Finding the pressure that gives H3CF (P2_1/c) a set lattice parameter c

Search over pressure for H3CF (P2_1/c): the lattice parameter c should come to 6.492 Å within 0.020 Å. Calculations: r2SCAN+D3(BJ), the unnamed code. Runs are limited to 0, 0.5, 1 and 1.5 GPa.

Run 1 at 0 GPa yields 6.649 Å. So far the result is too high. Because pressure usually shortens the lattice parameters, the search moves to 0.5 GPa. The result there is 6.482 Å. That lies close enough to the target of 6.492 Å, and the search stops here after two runs. Exactly 6.492 Å corresponds to about 0.470 GPa, by interpolation.